This section describes a search among 10 crystals of three elements for a bulk modulus of 151 GPa, allowing 5 GPa. Candidates are calculated one at a time with MACE-MPA-0 in MACE 0.3.16. As a starting point, earlier calculations supply the volume per atom of each candidate, summarised below.

```
candidate  structure  volume per atom (Å³)
Fe9NiPd2      P4/mmm                 12.60
Ni2AuSn        Pm-3m                 14.86
NaZnP         P4/nmm                 19.27
Nb2Al3Co3      P-4m2                 13.85
Cs2SnCl6       Fm-3m                 34.63
HfTaGe2       P4/mmm                 18.70
YHO             Fddd                 14.18
ZrTaAl4         Imma                 17.01
La8SnPb5         I-4                 34.43
Si22SnC           P1                 20.06
```

For crystals of three elements, earlier results indicate that the bulk modulus is mostly lower where the volume per atom is larger. The choice of candidates follows this trend. Our first calculation is for Cs2SnCl6, and the result is 9 GPa. This is too low, so the next candidate should have a smaller volume per atom. We take YHO, with a volume per atom of 14.18 Å³, and obtain 106 GPa. The result lies below the target, and we therefore turn to a crystal with a smaller volume per atom: Fe9NiPd2, whose volume per atom is 12.60 Å³. It gives 178 GPa. If the value changed linearly with the volume per atom, the target would lie at about 13.19 Å³. Of the candidates still open, Nb2Al3Co3 (13.85 Å³) is the closest, and it gives 150 GPa. This value lies within the tolerance of the target, so this crystal is the one we were looking for.